The question was at which strain along [010] under uniaxial stress the volume per atom of Rb2Pd3Se4 (Fddd) comes to 26.520 Å³, within 0.010 Å³. I answered it by calculations with PBEsol in VASP. Please keep in mind that the runs are restricted to -1, 0, +1 and +2 %.

The first run, at 0 %, gave 26.339 Å³.

With the result too low, I relied on the fact that stretching a crystal usually gives it more volume. That points towards +2 %, which gave 26.515 Å³. With this result the target is met within the tolerance, after two runs.